### Finding a crystal with a set maximum gap near the Fermi level among point defects in crystals that contain lead

In this section I try to find which of 12 point defects in crystals that contain lead has a maximum gap near the Fermi level of 0.72 eV to within 0.10 eV, calculating the maximum gap near the Fermi level of one candidate after another with PBE in GPAW 26.7.0.

From earlier calculations, the change in volume per atom is available for every candidate, as shown in the following table.

\begin{tabular}{lrrr}
\hline
candidate & crystal structure & defect & change in volume (\%) \\
\hline
Si2PbN4 & I-42d & Sb-doped, cell of 28 atoms & -0.29 \\
SiPbB2O6 & R-3 & Sb-doped, cell of 40 atoms & 0.01 \\
PbTe & rock salt & Ge-doped, cell of 32 atoms & -0.59 \\
PbF2 & fluorite & Ag-doped, cell of 24 atoms & -2.98 \\
CdPb3S4 & Pmmm & 8.33\% Sb & 0.20 \\
PbSe & rock salt & Bi-doped, cell of 32 atoms & -0.26 \\
Pb2TeS & R-3m & Se-doped, −1.5\% biaxial strain in the (0001) plane, cell of 28 atoms & 0.50 \\
CsPb2Br5 & I4/mcm & K-doped, cell of 32 atoms & -1.89 \\
Cs2PbCl6 & Fm-3m & Sb-doped, cell of 36 atoms & -0.95 \\
SiPbC2 & R3m & In-doped, −1\% biaxial strain in the (0001) plane, cell of 28 atoms & 0.08 \\
PbClF & P6\_3/mmc & 12.5\% O & 1.02 \\
SrTi2PbO6 & P4mm & 12.5\% Ta & -0.92 \\
\hline
\end{tabular}

For point defects in crystals that contain lead, earlier results indicate that a larger change in volume per atom usually goes together with a smaller maximum gap near the Fermi level. This helped in deciding which candidate to try. The first candidate is Bi-doped PbSe, whose maximum gap near the Fermi level comes out as 0.25 eV. This is too low, so the next candidate should have a smaller change in volume per atom: Ge-doped PbTe, with a change in volume per atom of -0.59 %, which gives 0.79 eV. This value is sufficiently close to the target, so this crystal is the one the search was aiming for.